Calculations with PBEsol in the unnamed code search 12 crystals that contain nickel for a basal-plane phonon-limited resistivity at 300 K of 6.4 μΩ cm, within 0.3 μΩ cm. One candidate is calculated at a time. Earlier calculations provide the Drude plasma energy of all candidates. They are collected in the table below.

```
candidate,structure,Drude plasma energy (eV)
BaNiCu2,R3m,4.626
Ni2Pd2SiGe,P4mm,3.468
GaNiCu,P3m1,5.893
Ni4Mo,I4/m,3.242
NiCu2Pt,P4/mmm,6.031
AlNiCu,P3m1,5.921
In4NiCu,P4/mmm,7.441
NiCu3,P4/mmm,6.425
In3NiCu,P3m1,5.682
Al3NiIrRu,P3m1,4.613
Al3NiCuRu,P4mm,5.289
Al3NiCu,P3m1,5.664
```

Earlier results for crystals that contain nickel suggest a rule. A higher Drude plasma energy mostly comes with a lower basal-plane phonon-limited resistivity at 300 K. Candidates were chosen with this in mind.

The search begins with AlNiCu, which gives 8.9 μΩ cm.

This is too high. A crystal with a higher Drude plasma energy is next. This is NiCu2Pt, with a Drude plasma energy of 6.031 eV. It gives 6.3 μΩ cm.

This crystal is therefore the one sought.